### Finding a crystal with a chosen transverse speed of sound among crystals of space group P-6m2

Among 15 crystals of space group P-6m2, we search for one with a transverse speed of sound of 4.160 km/s within 0.100 km/s, calculating each candidate separately with PET-OMAD-S in UPET. The table below lists the mean nearest-neighbour distance of every candidate, taken from earlier calculations.

\begin{tabular}{lr}
\hline
candidate & mean nearest-neighbour distance (Å) \\
\hline
W2SiC & 2.29 \\
Li7Mg & 3.05 \\
HfGaHg & 2.76 \\
Hf3MoN4 & 2.20 \\
Al6RhIr & 2.68 \\
ZrNb2MoN4 & 2.17 \\
Ti3MoN4 & 2.12 \\
BaNaAs & 3.05 \\
TaMo2CN2 & 2.18 \\
Ta2NbCN2 & 2.22 \\
Zr3MoN4 & 2.21 \\
TiTaAg2 & 2.80 \\
NbMo2CN2 & 2.18 \\
NiCu3 & 2.49 \\
Na3Li3Sb2 & 2.92 \\
\hline
\end{tabular}

For crystals of space group P-6m2, earlier results show that a larger mean nearest-neighbour distance mostly goes with a lower transverse speed of sound, and the choice of candidates followed this trend.

The first candidate is Ta2NbCN2, and its transverse speed of sound comes out as 3.716 km/s. Since the value is too low, the next candidate is Ti3MoN4, with a smaller mean nearest-neighbour distance of 2.12 Å. Its result is 5.569 km/s. A linear estimate from the last two results points to a mean nearest-neighbour distance of about 2.20 Å. The closest remaining candidate is Hf3MoN4, with 2.20 Å, which gives 3.159 km/s. From a straight line through the last two results, the target should lie at a mean nearest-neighbour distance of about 2.17 Å. ZrNb2MoN4, at 2.17 Å, is the nearest of those left and gives 4.200 km/s. This crystal is therefore the one the search was looking for.